**Searching indium vacancies in crystals that contain oxygen for a given defect formation energy**

This entry searches 11 indium vacancies in crystals that contain oxygen for a defect formation energy of 8.03 eV within 0.10 eV, calculating one candidate at a time by PBE in VASP 6.6.1.

The outward shift of the neighbours of each candidate is known from earlier calculations and is listed below.

```
candidate  crystal structure                                      defect  mean outward shift of neighbours (Å)
InCu3O2                 R-3m                In vacancy, cell of 23 atoms                                 0.038
GaInO3              P6_3/mmc                In vacancy, cell of 29 atoms                                 0.253
In2CdO4               spinel                In vacancy, cell of 27 atoms                                 0.248
GaIn3O6                   R3  In vacancy (site 3 of 3), cell of 39 atoms                                 0.181
AlInO3                   R3c                In vacancy, cell of 39 atoms                                 0.139
ScZnInO4                Imma                In vacancy, cell of 27 atoms                                 0.180
ZnIn2O4               spinel                In vacancy, cell of 27 atoms                                 0.190
AlIn3O6                   R3  In vacancy (site 2 of 3), cell of 39 atoms                                 0.178
ScIn3O6                   R3  In vacancy (site 1 of 3), cell of 29 atoms                                 0.250
GaInCdO4                Imma                In vacancy, cell of 27 atoms                                 0.157
InCuO2              P6_3/mmc                In vacancy, cell of 31 atoms                                 0.207
```

For indium vacancies in crystals that contain oxygen, earlier results show that a higher defect formation energy mostly comes with a larger outward shift of the neighbours. This guides my choice among the candidates.

1. Beginning with the In vacancy in AlInO3, I get 7.61 eV.
2. The value falls short of the target. Next comes the In vacancy in GaInCdO4, with a larger outward shift of the neighbours of 0.157 Å, and it gives 7.97 eV.

This run settles the question. The In vacancy in GaInCdO4 has a value of 7.97 eV.